# Screening crystals that contain lithium by electronic permittivity

To find which of 11 crystals that contain lithium reaches an electronic permittivity of 2.0 (within 0.3), I calculated candidates one after the other using PBEsol in VASP 6.6.1. From calculations done before, the minimum direct gap of each candidate is as follows:

| candidate | structure | minimum direct gap (eV) |
|---|---|---|
| LiNbO3 | R3c | 3.500 |
| Li3TaS4 | P-43m | 3.451 |
| LiAlF4 | Cmmm | 7.463 |
| LiPF4 | P-43m | 3.444 |
| LiGaC | P6_3/mmc | 1.707 |
| LiYO2 | I4_1/amd | 4.355 |
| LiGaC | half-Heusler | 1.917 |
| LiPF6 | R-3 | 7.830 |
| Li2TaNbO6 | P4/mmm | 2.042 |
| Li3BN2 | I4_1/amd | 3.239 |
| Li9P2N | R-3m | 1.402 |

The guide here was a trend from earlier results for crystals that contain lithium, in which a larger minimum direct gap mostly comes with a lower electronic permittivity.

I started with LiPF4, which gave 2.5. The value was above the target. Going to a larger minimum direct gap meant Li3TaS4, at 3.451 eV, which gave 3.1. The result for Li3TaS4 moved away from the target, against the rule of thumb, so the minimum direct gap is clearly not all that counts. To bring the value down, I chose LiNbO3, with a larger minimum direct gap of 3.500 eV, and it gave 5.5. For LiNbO3 the result went the opposite way from what the minimum direct gap suggested, so the minimum direct gap is not the only factor. Since the result was too high, I moved to a crystal with a larger minimum direct gap, LiPF6 (7.830 eV), and got 1.9. That matches the target of 2.0, so the search among the crystals ended here after four runs.